The question is which of 10 crystals of four elements reaches a minimum optical phonon frequency of 34 cm⁻¹ within 4 cm⁻¹. Calculations with PET-OMAD-S in UPET address one candidate at a time. Volume per atom from earlier calculations, by candidate:

| candidate | volume per atom (Å³) |
|---|---|
| LiMgCdPd (F-43m) | 16.47 |
| NbW2CN2 (C2) | 10.34 |
| Ti2ZnCuSi4 (P-4m2) | 13.55 |
| RbCd2AsS (I-4m2) | 31.32 |
| BaGaSnH (P3m1) | 23.16 |
| ZrHfTa2W2 (Pmma) | 18.77 |
| GaInSbP (R3m) | 26.89 |
| YSc3InN5 (Imm2) | 12.07 |
| AlBiAsP (P3m1) | 27.39 |
| MgPbTeSe (R3m) | 26.87 |

Guide for the choice: in earlier results on crystals of four elements, those with a larger volume per atom mostly had a lower minimum optical phonon frequency.

Candidate 1, YSc3InN5: minimum optical phonon frequency 104 cm⁻¹. Above target. ZrHfTa2W2, whose volume per atom is larger at 18.77 Å³, gives 83 cm⁻¹. A candidate with a larger volume per atom should bring the value down. The next one is MgPbTeSe, whose volume per atom is 26.87 Å³, and it gives 65 cm⁻¹. Too high. Next is RbCd2AsS, with the larger volume per atom of 31.32 Å³, giving 15 cm⁻¹. By a linear estimate from the last two results, the target lies at about 29.63 Å³ in volume per atom. Next is AlBiAsP (27.39 Å³): 37 cm⁻¹. This crystal matches the target of 34 cm⁻¹. The search ends after five runs.